**Dependence of the strain normal to the plane of TiW (Cmmm) on biaxial strain in the (001) plane**

At which biaxial strain in the (001) plane does TiW (Cmmm) attain a strain normal to the plane of -1.165 %, within 0.200 %? The question was addressed by a series of PBEsol calculations in VASP 6.6.1. Calculations are available only at -2, -1, +1 and +2 %.

At +2 %, the first calculation yielded -2.287 %. It is known that a crystal that is stretched in a plane usually gets thinner across it. Because the current value is too low, +1 % was chosen next, and it yielded -1.108 %. The required value of -1.165 % is reproduced within the tolerance. No further settings were tried. An exact value of -1.165 % would be expected at approximately +1.05 %, by interpolation between the runs.